**The minimum direct gap of NaF (rock salt) as a function of the thickness of a film with (001) faces**

Using VASP 6.6.1 with revPBE+D3(BJ), we search for the thickness of a film with (001) faces at which the minimum direct gap of NaF (rock salt) equals 5.68 eV to within 0.01 eV. For this question, results are available only for 6.9, 9.3, 11.6 and 13.9 Å.

At 13.9 Å, the first calculation yields 5.71 eV.

Too high at the first, end-of-range setting. That leaves settings on one side only. The next, 9.3 Å, gives 5.68 eV. That lies close enough to the target of 5.68 eV, and the search is complete after two runs.